## Finding the biaxial strain in the (0001) plane that gives W2TeSeS2 (P3m1) a chosen volume per atom

Using r2SCAN+D3(BJ) in VASP 6.6.1, we look for the biaxial strain in the (0001) plane at which W2TeSeS2 (P3m1) has a volume per atom of 19.85 Å³, give or take 0.05 Å³. Runs are limited to -3, -2, -1 and 0 %, and no other setting can be chosen.

The first run, at −3 %, gives 19.23 Å³.

The current value is too low. Since stretching a crystal usually gives it more volume, the next setting has to lie on the side that corrects this, which is −1 %. It gives 19.86 Å³.

This meets the target within the tolerance, and the search is complete after two runs.